Which of 15 crystals of four elements has a maximum zone-centre phonon frequency without LO shift of 243.0 cm⁻¹, to within 30.0 cm⁻¹? To answer this, the maximum zone-centre phonon frequency without LO shift is calculated with MACE-MPA-0 in MACE 0.3.16 for one candidate at a time. The mean nearest-neighbour distance of each candidate is known from earlier calculations and is listed below.

\begin{tabular}{lrr}
\hline
candidate & structure & mean nearest-neighbour distance (Å) \\
\hline
Si6GeSn2C7 & P3m1 & 1.98 \\
Na4SrCO & P-6m2 & 2.46 \\
Sr2ZrHfO6 & Pmm2 & 2.19 \\
SrHfSi3O9 & P-6c2 & 1.74 \\
ZrSi6Ge3C4 & R3m & 2.07 \\
HfSnPbC & P3m1 & 2.45 \\
Ca2ScTaO6 & Pmm2 & 2.04 \\
V4Mn3PbO12 & Im-3 & 2.02 \\
ScTaAl2O7 & Cmmm & 1.94 \\
ZrSnPb2O6 & P4mm & 2.16 \\
SiGeSn2Se8 & Imm2 & 2.55 \\
LaLu2YO6 & P-3m1 & 2.21 \\
Mn2Ni4AuPd & Pmmm & 2.62 \\
CsLaHf2O6 & P4/mmm & 2.24 \\
SrZrGa2Ag2 & Imm2 & 2.77 \\
\hline
\end{tabular}

The choice is guided by a trend in earlier results for crystals of four elements: those with a larger mean nearest-neighbour distance mostly show a lower maximum zone-centre phonon frequency without LO shift.

The first candidate is V4Mn3PbO12, for which the maximum zone-centre phonon frequency without LO shift comes out as 443.9 cm⁻¹. The result lies above the target. A candidate with a larger mean nearest-neighbour distance is therefore selected, namely CsLaHf2O6, at 2.24 Å, and its calculation yields 739.8 cm⁻¹. The outcome for CsLaHf2O6 runs against the guiding tendency and takes the value further from the target. The mean nearest-neighbour distance is therefore an imperfect guide, and the search goes on. To lower the result, the search moves to a larger mean nearest-neighbour distance, selecting SrZrGa2Ag2 (2.77 Å). The value obtained is 185.8 cm⁻¹. A straight line through the preceding two results meets the target at a mean nearest-neighbour distance of approximately 2.72 Å. The candidate closest to this is Mn2Ni4AuPd, with 2.62 Å, and it yields 238.4 cm⁻¹. With this value, the crystal meets the target of 243.0 cm⁻¹ and the search is complete after four runs.